## Finding the share of Ge replaced by C that gives Si7Ge4Sn3 (Cm) a chosen formation energy

We want the formation energy of Si7Ge4Sn3 (Cm) to come to 0.087 eV/atom, give or take 0.020 eV/atom, by changing the share of Ge replaced by C. Each run is a calculation with PET-MAD-S 1.6 in UPET 0.3.1. Only the following settings are available for runs: 0, 25, 50 and 75 %.

At 25 %, the starting point, the result is 0.196 eV/atom. The first value lies above the target. To learn which way to move, we add a run at 0 %, giving 0.085 eV/atom. That is within the tolerance, and the search is complete.